The task is to find the biaxial strain in the (001) plane at which the density of HfO2 (P4_2/nmc) reaches 11.21 g/cm³, within 0.03 g/cm³. We answer it with PBEsol calculations in Quantum ESPRESSO. Here the available settings are -3, -2, -1 and 0 %, and results exist for no others.

At −2 %, the first run gives a value of 11.03 g/cm³.

We know that stretching a crystal usually lowers its density. With the value so far too low, this tells us to continue with −3 %, and that run yields 11.20 g/cm³.

Since this lies within the tolerance of the target value, we stop here, having made two runs in total.